For In2TeSe (P-6m2), the biaxial strain in the (0001) plane is varied until the density reaches 5.36 g/cm³ within 0.01 g/cm³. All runs use rev-vdW-DF2 in VASP 6.6.1. The set of permitted settings is limited to 0, +1.5, +3 and +4.5 %.

Starting at 0 %, the run returns 5.46 g/cm³.
The current value is too high. Since stretching a crystal usually lowers its density, the next run uses +3 %, which gives 5.26 g/cm³.
A straight line through the last two runs reaches the target at about +1.5 %. The nearest available setting is +1.5 %, which gives 5.36 g/cm³.
This value is close enough to the target, and the search stops here.